For AgSn2 (P6/mmm), the pressure yielding a density of 7.91 g/cm³ to within 0.03 g/cm³ is sought. r2SCAN calculations with VASP are used for this purpose. The accessible settings were limited to 0, 2, 4 and 6 GPa, and no intermediate values were considered.

An initial run at 4 GPa yields 8.38 g/cm³.
Because pressure raises the density and the current value was too high, 2 GPa was chosen for the next run, giving 8.16 g/cm³.
From a straight line through the two most recent results, the target is expected at about -0.3 GPa. At 0 GPa, the nearest available setting, 7.91 g/cm³ is obtained.
The tolerance is therefore satisfied, and the search was completed after three runs.